Which of the crystals of space group Pmmm that contain sulfur comes closest to a target maximum zone-centre phonon frequency without LO shift?

We look for a crystal with a maximum zone-centre phonon frequency without LO shift of 285.36 cm⁻¹, give or take 10.00 cm⁻¹, among 10 crystals of space group Pmmm that contain sulfur. The calculations use MACE-MPA-0 in MACE 0.3.16 and are done for one candidate at a time. Before the search, we gather the volume per atom of each candidate from earlier calculations into a table.

| candidate | volume per atom (Å³) |
|---|---|
| Ba2Hf2SO5 | 16.747 |
| Zn3Cd3Te5S | 25.375 |
| CaCuSO | 16.717 |
| CaMgSO | 18.352 |
| Cd3Ge3Te5S | 26.859 |
| Si3SnS8 | 19.971 |
| SiGeSn2S8 | 21.938 |
| Ba2Sn2SO5 | 16.722 |
| Zr2SiGeS8 | 21.456 |
| MnGe3S4 | 19.544 |

Among crystals of space group Pmmm that contain sulfur, a larger volume per atom mostly goes with a lower maximum zone-centre phonon frequency without LO shift, according to earlier results. This helps us choose the next candidate.

We start with Ba2Hf2SO5. The calculation gives 711.52 cm⁻¹. This is too high, so we turn to a crystal with a larger volume per atom: Zn3Cd3Te5S, with 25.375 Å³. It gives 197.58 cm⁻¹. Since the value is too low, we look for a smaller volume per atom. SiGeSn2S8, at 21.938 Å³, gives 348.02 cm⁻¹. The last step is to compare the remaining candidates with the range the search now calls for. By the search rule and the results so far, a volume per atom between 21.938 Å³ and 25.375 Å³ is needed to reach 285.36 cm⁻¹. None of the untried candidates has one. With three runs made in total, the search ends, and the closest result belongs to SiGeSn2S8, with 348.02 cm⁻¹.